# Finding the share of Zr replaced by Ti at which ZrRe2 (P6_3/mmc) reaches a target density of states near the Fermi level

The exercise asked at which share of Zr replaced by Ti the density of states near the Fermi level of ZrRe2 (P6_3/mmc) reached 1.07 states/eV per atom, within 0.01 states/eV per atom. Calculations with revTPSS in VASP were used to answer it. We took the crystal structures as previously relaxed with r2SCAN. Calculations were limited to the settings 0, 25, 50, 75 and 100 %.

A first run was made at 25 %. It gave 0.98 states/eV per atom. Too low, but one run alone did not reveal which way to move. A run at 50 % followed and gave 1.03 states/eV per atom.

Treating the last two results as lying on a straight line gave an estimate of about 70 %, so the next run was made at 75 %, yielding 1.06 states/eV per atom. The result was close enough to 1.07 states/eV per atom, within the tolerance, and the search stopped here.